## Locating the biaxial strain in the (0001) plane at which K2NaCl3 (P-3m1) reaches a target minimum direct gap

Target: a minimum direct gap of 5.021 eV for K2NaCl3 (P-3m1), within 0.009 eV. Variable: biaxial strain in the (0001) plane. Method: PBE in GPAW. Runs are available only at -1.5, -0.75, 0, +0.75 and +1.5 %.

The search begins at +1.5 %, with a result of 4.902 eV.

The first run used the setting at one end of the range, and its value came out too low. That leaves only the settings on one side, so +0.75 % is tried next. It gives 4.949 eV.

By a linear estimate the target lies at about −0.40 %. The next run is at the nearest available setting, −0.75 %: 5.039 eV.

The target lies between the results at −0.75 % and +0.75 %. Next run at 0 %, between the two: 4.994 eV.

Settings −0.75 % and 0 % are neighbours, and the target 5.021 eV falls between their results. Both lie outside the tolerance, so no setting is accepted. −0.75 % comes closest, with 5.039 eV. By linear interpolation the target corresponds to roughly −0.45 %.